For HfSeS (P3m1), the pressure yielding a density of 7.20 g/cm³ to within 0.02 g/cm³ is sought. PBE+D3(BJ) calculations with GPAW are used for this purpose. The search was confined to the discrete settings 0, 0.5, 1 and 2 GPa.

A value of 7.01 g/cm³ results from the initial calculation at 0 GPa. The value obtained so far was too low. Since pressure raises the density, the search was moved to 1 GPa, where 7.20 g/cm³ was obtained. The result falls within the tolerance, and the search was terminated at this point.